Searching crystals that contain titanium for a crystal with a given effective hole mass

Our aim is a crystal with an effective hole mass of 2.3 mₑ, within 0.1 mₑ, among 10 crystals that contain titanium. We calculate candidates one after the other with mBJ in VASP. A relaxation with PBEsol provides the crystal structures for these calculations. Earlier calculations give the band gap for each candidate, as the table lists.

\begin{tabular}{lr}
\hline
candidate & band gap (eV) \\
\hline
Zr2TiSiO8 (I-4m2) & 4.55 \\
Sr2TiO4 (I4/mmm) & 2.99 \\
TiPbSeO2 (P4mm) & 1.16 \\
ZrTiGe2O6 (I4mm) & 2.49 \\
SrCaTi2O6 (Amm2) & 3.06 \\
TiSi4C5 (R3m) & 1.52 \\
Mg2TiSnO6 (R3) & 4.44 \\
ZrHfTi2Pb4O12 (I4mm) & 3.18 \\
NaTi2BiO6 (R3) & 3.31 \\
TiSnPb2O6 (Imm2) & 2.97 \\
\hline
\end{tabular}

Earlier results for crystals that contain titanium show that those with a larger band gap mostly have a larger effective hole mass, and this guides the choice.

The first candidate is TiSnPb2O6, and its effective hole mass comes out at 0.8 mₑ. To bring the value up, we take Mg2TiSnO6, a crystal with a larger band gap of 4.44 eV. The result is 2.1 mₑ. We are below the target and move to a larger band gap: Zr2TiSiO8, at 4.55 eV, yields 6.4 mₑ. With three runs complete, we find no crystal that meets the goal of 2.3 mₑ. The data and the guiding rule call for a band gap from 4.44 eV to 4.55 eV, and no untried candidate lies in that window. The closest we get is 2.1 mₑ, for Mg2TiSnO6.